**Adjusting the biaxial strain in the (10-10) plane to obtain a chosen mean nearest-neighbour distance for GaAlN2 (P3m1)**

This part of the report searches for the biaxial strain in the (10-10) plane that gives GaAlN2 (P3m1) a mean nearest-neighbour distance of 1.9082 Å, within 0.0007 Å, based on calculations with LDA in SIESTA 5.4.2. Only the settings 0, +0.5, +1 and +1.5 % were available for the runs.

At +1 %, the first calculation gives 1.9068 Å.

Physics gives a clear hint here: stretching a crystal usually moves its atoms apart. With the value too low, the next setting to try was +1.5 %, and it produced 1.9101 Å.

Neither +1 % nor +1.5 % meets the tolerance, although the target of 1.9082 Å lies between their results and the two settings are neighbours. The closest result is 1.9068 Å, from +1 %. Drawing a straight line between both results gives about +1.21 % for the target.